The question is which biaxial strain in the (001) plane brings the mean nearest-neighbour distance of Mg2ZnO3 (C2/m) to 2.069 Å, within 0.002 Å. It is answered with PBEsol in VASP. Values are available at -3, -2, -1 and 0 %. Other settings have no entries.

We start at 0 %. This gives 2.098 Å. So far the result is too high. We know that stretching a crystal usually moves its atoms apart. This points to -1 %, which gives 2.086 Å.

By a straight line through the last two points, the target lies at about -2.4 %. Nearest setting: -2 %. Result: 2.069 Å. That is within the tolerance. In total the search took three runs.

The runs are listed here in the order they were made.

| strain (%) | mean nearest-neighbour distance (Å) |
|---|---|
| 0 | 2.098 |
| -1 | 2.086 |
| -2 | 2.069 |